Target: formation energy equal to -0.432 eV/atom within 0.030 eV/atom, among 8 crystals of space group Immm that contain lead. Method PBEsol, code Quantum ESPRESSO 7.5, one candidate per run. The mean nearest-neighbour distance of each candidate is known from earlier calculations:

<table>
<tr><th>candidate</th><th>mean nearest-neighbour distance (Å)</th></tr>
<tr><td>Pb3SeS2</td><td>2.953</td></tr>
<tr><td>Ge2PbTe3</td><td>2.966</td></tr>
<tr><td>MgPb2S3</td><td>2.733</td></tr>
<tr><td>CuPb2O3</td><td>2.145</td></tr>
<tr><td>Ba3Al2Pb2</td><td>3.087</td></tr>
<tr><td>Pb3Se2S</td><td>2.989</td></tr>
<tr><td>Pb5SeS4</td><td>2.949</td></tr>
<tr><td>Hg2PbTeSe2</td><td>2.837</td></tr>
</table>

In crystals of space group Immm that contain lead, the mean nearest-neighbour distance and formation energy have mostly moved together in earlier results: a larger mean nearest-neighbour distance, a higher formation energy. That is used to pick the next candidate.

First candidate: CuPb2O3, with a formation energy of -0.860 eV/atom.

Since the value is too low, a larger mean nearest-neighbour distance is needed. MgPb2S3, with 2.733 Å, gives -0.817 eV/atom.

Too low. Moving to a larger mean nearest-neighbour distance, I ran Ba3Al2Pb2 (mean nearest-neighbour distance 3.087 Å) and got -0.447 eV/atom.

That is close enough to -0.432 eV/atom to be within the tolerance, so this crystal is the one sought.